For La2BeSb2Te (P-6m2), which pressure gives a volume per atom of 39.0 Å³, within 0.2 Å³? We answer this with calculations in the unnamed code, using r2SCAN. The choice of settings is limited to 0, 1.5, 3 and 6 GPa, and no further values can be calculated.

The first run, at 6 GPa, gives 34.2 Å³. The value so far is too low. Since pressure lowers the volume per atom, the next setting to try is 1.5 GPa, which gives 37.5 Å³. From the last two runs, a linear estimate places the target near -0.5 GPa. The run at 0 GPa, the nearest available, yields 39.0 Å³. Since this is close enough to 39.0 Å³, the search ends at this point.